The question is which pressure brings the lattice parameter a of ZrHfCl8 (P2) to 5.96 Å, within 0.02 Å. It is answered by PBE+D3(BJ) calculations carried out with VASP. Runs are available at 0, 2, 4 and 8 GPa and at no intermediate or further settings.

At 0 GPa, the first calculation gives 6.19 Å. It is known that pressure usually shortens the lattice parameters. With the current value too high, this points to 2 GPa as the next setting. The run gave 6.05 Å. Drawing a straight line through the last two points puts the target near 3.3 GPa. The run at 4 GPa, the nearest available setting, gives 5.96 Å. This meets the target within the tolerance. The search stops here, with three runs made in total.

All runs described above are summarised in the following table in chronological order.

| pressure (GPa) | a (Å) |
|---|---|
| 0 | 6.19 |
| 2 | 6.05 |
| 4 | 5.96 |